# Which of the point defects in crystals that contain selenium has the wanted change in volume per atom

The task is to find, among 11 point defects in crystals that contain selenium, a crystal whose change in volume per atom is 0.98 % within 0.20 %. Calculations with PBE in VASP treat one candidate after another. Known from earlier work, the distance to the site's neighbours of each candidate is shown below.

```
candidate	crystal structure	defect	mean distance to neighbours (Å)
RbLuSe2	R-3m	Cs-doped, cell of 28 atoms	3.490
PdSe	NiAs type	Cu-doped, cell of 36 atoms	2.678
Cd3HgSe2S2	Pmm2	I-doped, cell of 32 atoms	3.070
SnPb5Se6	P2/m	Al-doped, cell of 24 atoms	2.688
MgZn2SeS2	P3m1	I-doped, +1.5% biaxial strain in the (0001) plane, cell of 24 atoms	2.849
Cu2ZnSnSe4	I-4	Ag-doped, cell of 32 atoms	2.619
Zn4SeS3	Pm	6.25% Ga	2.521
Cu2HgSiSe4	I-4	Bi-doped, cell of 32 atoms	2.770
Zn2SeS	P-4m2	As-doped, cell of 32 atoms	2.420
MgZn3CdSe5	R3m	20% N	2.392
YSe	rock salt	12.5% P	2.726
```

Within point defects in crystals that contain selenium, earlier results link a larger distance to the site's neighbours to a larger change in volume per atom in most cases. This points the search to the next candidate.

The calculation for Ag-doped Cu2ZnSnSe4, the first candidate, gives 1.55 %. The last value is too high. A smaller distance to the site's neighbours points to Zn4SeS3 with 6.25% Ga, at 2.521 Å, which gives 1.47 %. The result is above the target. We turn to As-doped Zn2SeS, whose distance to the site's neighbours is smaller at 2.420 Å, and obtain 0.85 %. That settles the search: this crystal is the one wanted.